At which strain along [0001] under uniaxial stress does the mean nearest-neighbour distance of ScAlIn2O6 (R3) reach 1.996 Å, within 0.001 Å? This is determined by calculations with PBE in CP2K 2026.2. No settings other than -4.5, -3, -1.5 and 0 % were considered in the calculations.

The value obtained in the first run, at 0 %, is 2.007 Å. The next run used -1.5 %, which gave 2.003 Å. This setting was chosen on the side indicated by physics, since stretching a crystal usually moves its atoms apart and the preceding value was too high. By a linear estimate from the last two runs, the target lies at about -4.1 %. The run is made at the nearest available setting, -4.5 %, and gives 1.995 Å. The deviation from the target is within the tolerance. The search was therefore closed.

A complete record of the runs, arranged in the order in which they were made, is given in the table below.

| strain (%) | mean nearest-neighbour distance (Å) |
|---|---|
| 0 | 2.007 |
| -1.5 | 2.003 |
| -4.5 | 1.995 |